This search runs through 9 crystals that contain yttrium one at a time, calculating the effective hole mass with AM05 in SIESTA, until one gives 1.344 mₑ within 0.070 mₑ. The table lists the minimum direct gap of every candidate, taken from earlier calculations.

```
candidate  structure  minimum direct gap (eV)
YAlN2           R-3m                    2.006
Y2Sc2InN5        R3m                    1.141
Y2ScAlO6       P-6m2                    3.150
YAlN2         P4/mmm                    0.418
YGaN2          P-4m2                    1.768
YAlN2           P3m1                    2.544
Y2AlGaN4         I-4                    2.710
YScTa2O8          P2                    4.183
YGaN2           P3m1                    1.609
```

Among crystals that contain yttrium, a larger minimum direct gap has mostly gone with a larger effective hole mass in earlier results. The search uses this as a guide. Run 1: YAlN2 (P3m1), with an effective hole mass of 1.694 mₑ. Since the value is above the target, the search moves to a smaller minimum direct gap. YGaN2 (P-4m2), at 1.768 eV, yields 1.380 mₑ. The search ends with this crystal.